Finding a target Fermi velocity among crystals with the Heusler structure that contain tin

We search among 13 crystals with the Heusler structure that contain tin for one with a Fermi velocity of 4.1 ×10⁵ m/s. A difference of 0.2 ×10⁵ m/s is allowed. Each candidate is calculated in turn with PBE in CP2K.

The table shows the mean nearest-neighbour distance for each candidate. These values come from earlier calculations.

| candidate | mean nearest-neighbour distance (Å) |
|---|---|
| MnRh2Sn | 2.75 |
| In2NiSn | 3.08 |
| InNi2Sn | 2.76 |
| LiAg2Sn | 2.91 |
| MnAg2Sn | 2.92 |
| MgNi2Sn | 2.70 |
| Li2MgSn | 2.93 |
| FeRu2Sn | 2.71 |
| VCo2Sn | 2.62 |
| Mn2WSn | 2.65 |
| Ni2AgSn | 2.70 |
| Li2MnSn | 2.82 |
| MnNi2Sn | 2.65 |

For crystals with the Heusler structure that contain tin, earlier results link mean nearest-neighbour distance and Fermi velocity. Where the mean nearest-neighbour distance is larger, the Fermi velocity is mostly higher too. This helps us pick candidates. We begin with FeRu2Sn and obtain 3.6 ×10⁵ m/s. The value is below the target. Next comes MnRh2Sn, whose mean nearest-neighbour distance is larger at 2.75 Å. The result is 4.2 ×10⁵ m/s. With this crystal the search is complete.